At which biaxial strain in the (010) plane does the volume per atom of HfSn3O8 (Pmmm) reach 12.8 Å³, within 0.1 Å³? Calculations with PBEsol in GPAW answer this. Runs can be made at 0, +1.5, +3 and +4.5 % only.

The first run is made at 0 %. The result is 12.2 Å³. So far the value was too low. The search moved to +1.5 % because stretching a crystal usually gives it more volume. This run gave 12.5 Å³. A linear estimate from the last two runs puts the target near +3.0 %. The closest setting is +3 %, which gives 12.8 Å³. This is close enough to the target. The search took three runs in all.